Which of 9 crystals of space group P-3m1 has a density of 1.5 g/cm³, within 0.1 g/cm³? The density is calculated with rev-vdW-DF2 in Quantum ESPRESSO for one candidate at a time. Each candidate's mean atomic mass is known in advance and appears in the following table.

```
candidate  mean atomic mass (u)
P                         30.97
Ge2Sb2S5                  61.01
Ge2Bi2O5                  71.47
Ge2Sb2O5                  52.09
SiH                       14.55
Ge2Sb2Se5                 87.07
ScBN2                     20.95
Ge2Sb2Te5                114.09
GaCBr                     53.88
```

Earlier results for crystals of space group P-3m1 show that those with a higher mean atomic mass mostly have a higher density. This guides the choice of candidates.

The calculation for Ge2Sb2O5, taken first, yields 5.8 g/cm³. The result lies above the target. The search therefore moves to ScBN2, whose mean atomic mass is lower at 20.95 u, and obtains 3.5 g/cm³. To bring the value down, the next candidate is SiH, with a lower mean atomic mass of 14.55 u. Its result is 1.5 g/cm³. This crystal fulfils the condition, which concludes the search.